**Finding a target band gap among crystals that contain oxygen**

Among 11 crystals that contain oxygen, one with a band gap of 1.476 eV, within 0.060 eV, is sought. Calculations use HSE06@PBE in GPAW 26.7.0, for one candidate at a time. The crystal structures had been relaxed with rVV10 before these calculations. Each candidate is listed below with its known mean atomic mass.

| candidate | structure | mean atomic mass (u) |
|---|---|---|
| Pt2SeSO2 | Pm | 89 |
| ZnGe3O4 | Pmm2 | 43 |
| CdSnO2 | Cmc2_1 | 66 |
| ZnWO4 | I4_1/a | 52 |
| PtSO | P3m1 | 81 |
| Pt4Se3SO4 | P3m1 | 93 |
| HfZnGe2O5 | P3m1 | 52 |
| GeSnO2 | Cm | 56 |
| HfPtPbO4 | I4mm | 92 |
| Pt4SeS3O4 | P3m1 | 85 |
| HfCdGe2O5 | P3m1 | 57 |

For crystals that contain oxygen, a higher mean atomic mass mostly goes with a smaller band gap. The search uses this trend to pick candidates.

1. For Pt2SeSO2, the first candidate, the band gap is 0.875 eV.
2. This lies below the target. We therefore try PtSO, whose mean atomic mass is lower, at 81 u. Its result is 1.330 eV.
3. Since the result is too low, CdSnO2 comes next. Its mean atomic mass of 66 u is lower. The calculation gives 0.856 eV.
4. The calculation for CdSnO2 moved away from the target. So the rule based on the mean atomic mass does not always hold. The search proceeds. Since the result is too low, ZnWO4 comes next. Its mean atomic mass of 52 u is lower. The calculation gives 3.779 eV.
5. A straight line through the last two results puts the target at a mean atomic mass of about 63 u. Of the crystals left, HfCdGe2O5 comes nearest, with 57 u. It gives 1.492 eV.

The crystal matches the target within the tolerance. The search ends.